Goal: find the thickness of a film with (110) faces at which CdCN2 (I-42d) has a minimum direct gap of 3.37 eV (±0.03 eV). All runs used r2SCAN+D3(BJ) in VASP. All structures had been relaxed with PBEsol before these runs. Runs are only available at 3.4, 6.9, 10.3 and 13.8 Å.

A first run at 13.8 Å gives 2.97 eV.

The value from the first run, at the edge of the available settings, is too low. That leaves one direction only, and 6.9 Å gives 3.36 eV.

That is close enough, so the search stops after two runs.